The target is a formation energy of -0.24 eV/atom, with a tolerance of 0.05 eV/atom. We compute candidates from 9 crystals of space group C2/m one after the other, using PET-OMat-S+D3(BJ) in UPET. For each candidate, the volume per atom is known from earlier calculations. The table lists these values.

| candidate | volume per atom (Å³) |
|---|---|
| Bi2Sb4Te3Se6 | 28.8 |
| Bi4AsSe4Br | 28.7 |
| Y2ScGaN4 | 12.5 |
| WMoSe4 | 19.9 |
| Y2ScInN4 | 13.2 |
| Y2ScAlN4 | 12.1 |
| As2Te2Se | 25.8 |
| GaInSe2 | 25.2 |
| Sb2Se3 | 26.7 |

Among crystals of space group C2/m, a larger volume per atom mostly goes with a higher formation energy, according to earlier results. We use this to pick the next candidate.

The search opens with GaInSe2. Its formation energy is -0.48 eV/atom. The result lies below the target. We move to a larger volume per atom and choose Bi4AsSe4Br (28.7 Å³), which yields -0.31 eV/atom. Too low. Next comes Bi2Sb4Te3Se6, with a larger volume per atom of 28.8 Å³. We obtain -0.24 eV/atom. With -0.24 eV/atom, Bi2Sb4Te3Se6 reaches the target of -0.24 eV/atom. We stop after three runs.